One candidate at a time, the density of states near the Fermi level of 10 films that contain hafnium is calculated with PBEsol in GPAW until one lies within 0.020 states/eV per atom of 0.744 states/eV per atom. Earlier calculations give the mean nearest-neighbour distance of each candidate, as listed below.

```
candidate	crystal structure	film	mean nearest-neighbour distance (Å)
HfTiGe2(010)	Amm2	7.6 Å	2.6685
Li2Hf3Ru5(110)	–	11 Å, Li at the surface	2.6578
HfNiGe2(100)	Pmn2_1	3.9 Å	2.4027
HfMoSi(001)	Pnma	12.2 Å	2.5644
Hf2Si3Ge(100)	C2	4.4 Å	2.5077
HfTi3(0001)	P6_3/mmc	7.0 Å	2.8125
ZrHfAu4(100)	C2/m	13.1 Å	2.8627
HfTa2Si4Ge2(001)	C222	20.1 Å	2.6035
HfTa2Ge6(001)	C222	6.8 Å	2.7020
HfC(001)	rock salt	11.6 Å	2.2652
```

Among films that contain hafnium, a larger mean nearest-neighbour distance has mostly gone with a higher density of states near the Fermi level in earlier results. The choice of candidates follows this trend.

Starting with HfMoSi(001), the calculation gives 0.530 states/eV per atom.

With the result too low, HfTiGe2(010) is chosen for its larger mean nearest-neighbour distance of 2.6685 Å. It yields 0.767 states/eV per atom.

Drawing a straight line through the two latest results gives a mean nearest-neighbour distance of about 2.6584 Å. Among the remaining crystals, Li2Hf3Ru5(110) (2.6578 Å) is nearest, with a result of 0.745 states/eV per atom.

With this result, the crystal sought has been found.